Screening crystals of space group P-3m1 that contain chlorine for a given band gap

Target: a band gap of 1.43 eV, within 0.10 eV. Candidates: 14 crystals of space group P-3m1 that contain chlorine. Each is calculated in turn with PBEsol in GPAW 26.7.0.

The table below gives the volume per atom of every candidate. These values come from earlier calculations.

| candidate | volume per atom (Å³) |
|---|---|
| Rb2CuBiCl6 | 27.9 |
| Sc3Ge2Cl | 20.2 |
| KAgCl2 | 24.4 |
| CsRbCl2 | 37.6 |
| Rb2CuSbCl6 | 27.0 |
| Rb2CuAsCl6 | 25.4 |
| K2AgCl3 | 25.9 |
| Li2AuCl3 | 18.0 |
| Cs2AlCuCl6 | 26.1 |
| Na2InCl3 | 24.5 |
| Ag2AuCl3 | 20.3 |
| Cs2ScCuCl6 | 26.8 |
| Rb4TiPtCl12 | 27.0 |
| SrHfCl2 | 20.5 |

The choice follows a trend seen in earlier results for crystals of space group P-3m1 that contain chlorine. There, a larger volume per atom mostly means a larger band gap.

First candidate: Ag2AuCl3, with 0.00 eV. Too low, so the search moves to a larger volume per atom. Rb2CuAsCl6 has 25.4 Å³ and gives 1.44 eV. This is the one that was looked for, with the target of 1.43 eV met.